# Density of GaIn4As4P (R3m) as a function of strain along [0001] under uniaxial stress

The aim is to find the strain along [0001] under uniaxial stress at which GaIn4As4P (R3m) has a density of 5.056 g/cm³ within 0.007 g/cm³, using PET-OMat-S calculations in UPET. Runs are available only at -2.4, -1.2, 0, +1.2 and +2.4 %.

A first calculation at 0 % yields 5.129 g/cm³.

The last result is too high. Given that stretching a crystal usually lowers its density, the search continues with +1.2 %. The result there is 5.093 g/cm³.

From the last two runs, a straight line places the target at roughly +2.4 %, so the nearest available setting, +2.4 %, is run next and gives 5.058 g/cm³.

This is within the tolerance, and the search ends.